## Which share of Se replaced by Te gives the target lattice parameter c in AlCuSeS (P-4)

For AlCuSeS (P-4), the lattice parameter c is to be brought to 10.959 Å within 0.020 Å by choosing the share of Se replaced by Te. Runs use PET-MAD-S 1.6+D3(BJ) in UPET 0.3.1. The available settings are 0, 25, 50, 75 and 100 %, and no others.

Starting at 50 %, the value comes out at 10.913 Å. Too low. The direction is not yet known, so a second run is made at 75 %. It gives 11.019 Å. The results for 50 % and 75 % lie on either side of 10.959 Å. These are adjacent settings, so there is nothing left to try, and neither is within the tolerance. Of the two, 50 % comes closer with 10.913 Å. Interpolating linearly gives about 61 % for the target.